### Minimum direct gap of Sr2Sb2S3O2 (C2/m) as a function of biaxial strain in the (001) plane

Here the minimum direct gap of Sr2Sb2S3O2 (C2/m) should come out at 1.66 eV, within 0.01 eV. The unknown is the biaxial strain in the (001) plane. We search for it with HSE06 runs in the unnamed plane-wave code. The calculations used structures already relaxed with a different method, r2SCAN. Runs are only possible at -2.4, -1.2, 0, +1.2 and +2.4 %.

To begin, we take 0 %. This yields 1.74 eV. That is too high. One run cannot show which way to go, so we try a second setting, at -1.2 %. It gives 1.80 eV. On a straight line through the last two results, the target lies at about +1.6 %. At +1.2 %, the nearest available setting, we get 1.70 eV. Fit a straight line to the last two points. It meets the target at about +2.2 %. So the next run is at +2.4 %, the nearest setting, and gives 1.66 eV. This is within the tolerance, so the search ends.